# Screening crystals that contain aluminium for a chosen value of minimum direct gap

The question is which of 11 crystals that contain aluminium reaches a minimum direct gap of 1.926 eV within 0.100 eV. Each candidate gets its own PBE calculation in VASP. The volume per atom of each candidate is known from earlier calculations:

| candidate | volume per atom (Å³) |
|---|---|
| AlGaIn2S6 (P-6m2) | 21.4 |
| AlGa4As4P (Cm) | 23.1 |
| Li2AlGaO4 (C2/m) | 8.7 |
| La2YAlO6 (P4/mmm) | 13.6 |
| AlBBi2O6 (P4/mmm) | 10.2 |
| YAl3O6 (Pm) | 11.2 |
| AlIn3As3P (Amm2) | 27.2 |
| Al5GaSbP5 (Cm) | 22.2 |
| YSc3Al2N6 (Pmm2) | 11.2 |
| Al3SbAs2 (Cm) | 25.7 |
| Y3AlN4 (P-43m) | 16.2 |

Earlier results for crystals that contain aluminium show that those with a larger volume per atom mostly have a smaller minimum direct gap. I use this to guide the choice. My first calculation is for YAl3O6. The result is 3.680 eV. The result is too high. Next is Y3AlN4, whose volume per atom is larger at 16.2 Å³, and it gives 0.696 eV. The last two results define a straight line that reaches the target at a volume per atom of about 14.1 Å³. Of the candidates not yet calculated, La2YAlO6 (13.6 Å³) is closest, and its result is 1.881 eV. I stopped here, since this crystal fits the target of 1.926 eV.